Tuning the biaxial strain in the (100) plane to reach a chosen minimum direct gap for SiO2 (Ima2)

For SiO2 (Ima2), the question was which biaxial strain in the (100) plane would bring the minimum direct gap to 6.138 eV, within 0.006 eV. Runs with revPBE+D3(BJ) in CP2K were made to settle it. All crystal structures had been relaxed beforehand with LDA. Runs could be carried out only at -0.8, 0, +0.8 and +1.6 %, so the search was restricted to these settings.

The search started with a run at 0 %, which gave 6.120 eV.

As the first value was too low and its trend unknown, a second run was made at +0.8 %, which gave 6.076 eV.

The direction had been wrong. A run at -0.8 %, on the other side, gave 6.136 eV.

The value was within the tolerance of the target, which ended the search.